At which strain along [001] under uniaxial stress does the density of WSnO5 (Pmc2_1) reach 5.67 g/cm³? We allow a tolerance of 0.01 g/cm³ and find the answer with r2SCAN+SOC calculations in the unnamed code. We cannot choose any setting we like here. The only ones we can run are -2, -1, 0, +1 and +2 %.

To start, we run the calculation at 0 %. It gives 5.76 g/cm³.
Let us use what we know from physics. The current value is too high, and stretching a crystal usually lowers its density. That points us toward +1 %, and the calculation gives 5.71 g/cm³.
If we draw a straight line through the last two results, it meets the target at roughly +1.8 %. We take the closest available setting, +2 %, and get 5.67 g/cm³.
Because this is within the tolerance, the search is finished after three runs.